Using PBE+D3(BJ) in the unnamed plane-wave code, we searched for the strain along [11-20] under uniaxial stress giving a volume per atom of 29.564 Å³ for InSe (R3m), to within 0.010 Å³. The available runs covered 0, +0.75, +1.5 and +2.25 % and no other settings.

We started at 0 %, which gave 29.296 Å³. The result so far was too low. It is known that stretching a crystal usually gives it more volume, so +1.5 % was chosen next and gave 29.480 Å³.

A straight line through the last two runs reached the target at about +2.18 %. The nearest available setting was +2.25 %, which gave 29.564 Å³. This was within the tolerance, and the search ended after three runs.